**Defect formation energy across point defects in crystals that contain hafnium: searching for a target value**

The question is which of 12 point defects in crystals that contain hafnium has a defect formation energy of 1.4 eV, within 0.3 eV. The defect formation energy is calculated with MACE-MPA-0 in MACE, one candidate at a time. Previous calculations have already provided the outward shift of the neighbours of all candidates, as shown here:

| candidate | crystal structure | defect | mean outward shift of neighbours (Å) |
|---|---|---|---|
| HfTi2N3 | P-3m1 | Hf vacancy, cell of 23 atoms | 0.070 |
| ZrHfN2 | P-6m2 | N vacancy, cell of 35 atoms | 0.031 |
| ZrHfC2 | P4/mmm | Zr vacancy, cell of 31 atoms | 0.085 |
| Zr2HfTiO8 | I-42m | Hf-on-Zr antisite, cell of 24 atoms | -0.029 |
| ScHfTaO6 | P4_2nm | Sc vacancy, cell of 35 atoms | 0.152 |
| Hf4TiN5 | R-3m | N vacancy (site 2 of 3), cell of 29 atoms | 0.033 |
| HfSn3C4 | P-43m | Sn vacancy, cell of 31 atoms | 0.432 |
| HfNiSi | I-4m2 | Ni vacancy, −0.75% biaxial strain in the (001) plane, cell of 23 atoms | -0.062 |
| ZrHf | WC type | Zr vacancy, cell of 35 atoms | -0.014 |
| Ba3Zr2HfO9 | Cmmm | O vacancy (site 1 of 4), cell of 29 atoms | 0.081 |
| HfCo4Mo | F-43m | Mo-on-Co antisite, cell of 24 atoms | 0.035 |
| HfMnBe24 | C2/m | Be vacancy (site 3 of 10), cell of 25 atoms | 0.013 |

For point defects in crystals that contain hafnium, previous results suggest that the outward shift of the neighbours and the defect formation energy tend to rise together. So a candidate with a larger outward shift of the neighbours is likely to have a higher defect formation energy as well. I started with the Zr vacancy in ZrHf, which gives 2.5 eV. That is too high, so the next candidate should have a smaller outward shift of the neighbours: the Ni vacancy in HfNiSi, with -0.062 Å. It gives 1.3 eV. The Ni vacancy in HfNiSi meets the target with 1.3 eV, after two runs.